Which of these 12 films that contain sulfur has a minimum direct gap of 1.894 eV, within 0.060 eV? The minimum direct gap is calculated for one candidate at a time with LDA in SIESTA. From earlier calculations, we already know the mean nearest-neighbour distance of every candidate. The table lists them.

```
candidate       crystal structure                   film  mean nearest-neighbour distance (Å)
CdS(110)              zinc blende                  6.2 Å                               2.4594
CdHgS2(11-20)                 R3m                  6.2 Å                               2.4658
Pb2SeS(100)                P4/nmm                  4.3 Å                               2.7684
CaPbTeS(11-20)                  –  9 Å, S at the surface                               2.8280
Cd2TeS(110)                     –  9 Å, S at the surface                               2.5680
Pb2TeS(010)                     –  8 Å, S at the surface                               2.9470
PbS(001)                rock salt                 14.7 Å                               2.8337
Ge2TeS(11-20)                 R3m                  8.0 Å                               2.5524
Al2S3(10-10)                 R-3c                  7.0 Å                               2.2579
MgCdTeS(11-20)                R3m                  4.3 Å                               2.4834
CdHgSeS(11-20)               P3m1                  8.5 Å                               2.5067
CaMgS2(10-10)                R-3m                  6.7 Å                               2.4918
```

For films that contain sulfur, the mean nearest-neighbour distance and the minimum direct gap have mostly moved in opposite directions in earlier results. So we pick candidates with that in mind.

The search opens with CaMgS2(10-10), whose minimum direct gap is 1.752 eV.

The value falls short, so we pick CdHgS2(11-20), with a smaller mean nearest-neighbour distance of 2.4658 Å. Its result is 1.478 eV.

CdHgS2(11-20) went the wrong way, which shows that the mean nearest-neighbour distance alone does not settle it. Since the result is too low, we turn to Al2S3(10-10), which has a smaller mean nearest-neighbour distance (2.2579 Å). It gives 2.120 eV.

That is above the target. A crystal with a larger mean nearest-neighbour distance should help, so CdS(110) (2.4594 Å) is next, giving 1.890 eV.

This is the crystal we were looking for, so the search stops here.